Target: mean nearest-neighbour distance of AgInTe2 (I-42d) equal to 2.6111 Å, tolerance 0.0070 Å. Variable: share of Te replaced by S. Method: PBEsol. Program: SIESTA 5.4.2. Runs are available only at the following settings: 0, 25, 50, 75 and 100 %.

The first run is made at 0 % and gives 2.7826 Å.

First run: boundary setting, value too high. Consequently only one direction is open. The next run, with 25 %, returns 2.6080 Å.

The result agrees with the target of 2.6111 Å within the tolerance. The search is complete after two runs.